On the biaxial strain in the (100) plane required for a given density in Ge2Se3S (C2)

At which biaxial strain in the (100) plane does the density of Ge2Se3S (C2) reach 4.051 g/cm³, within 0.006 g/cm³? This was determined by PBE calculations in Quantum ESPRESSO. Runs can be carried out at -1, 0, +1 and +2 % and at no other settings.

The first run, at 0 %, gives 4.011 g/cm³. So far the value is too low. It is known that stretching a crystal usually lowers its density. The search therefore continues with −1 %, and the result is 4.052 g/cm³. This agrees with the target of 4.051 g/cm³ within the tolerance, and the search ends after two runs. Between the runs, interpolation gives about −0.98 % as the setting for precisely 4.051 g/cm³.